Crystals that contain tellurium: screening for a given effective electron mass

Goal: find which of 12 crystals that contain tellurium comes to an effective electron mass of 0.37 mₑ, within 0.03 mₑ. I ran r2SCAN in GPAW, one candidate after another.

The table below gives the minimum direct gap of each candidate, taken from earlier calculations.

```
candidate      structure  minimum direct gap (eV)
SrTe           rock salt                     2.92
Li2HgSiTe4         I-42m                     1.21
Ag2GePbTe4          Ama2                     0.85
Cd6TeSeS4           P3m1                     0.30
Mg3HgTe2S2          P3m1                     1.05
CdSnTe2              R3m                     1.32
KTeCN               Pbcm                     3.27
ZnCdHgTe3             Cm                     0.73
ZnCdHg2Te4          Pmm2                     0.44
Zn2CdTe3          Cmc2_1                     1.58
ZnTe            wurtzite                     1.88
TiFeTe      half-Heusler                     1.74
```

Earlier results for crystals that contain tellurium show that those with a larger minimum direct gap mostly have a larger effective electron mass. I used this to guide the choice. First candidate: Mg3HgTe2S2, with 0.18 mₑ. Too low. I moved to Zn2CdTe3, whose minimum direct gap is larger at 1.58 eV, and got 0.11 mₑ. For Zn2CdTe3 the value went the wrong way despite its minimum direct gap. The rule of thumb does not hold every time, and I carried on. To bring the value up I chose SrTe, with a larger minimum direct gap (2.92 eV). It gives 0.36 mₑ. This is the crystal I was looking for, so the search ends here.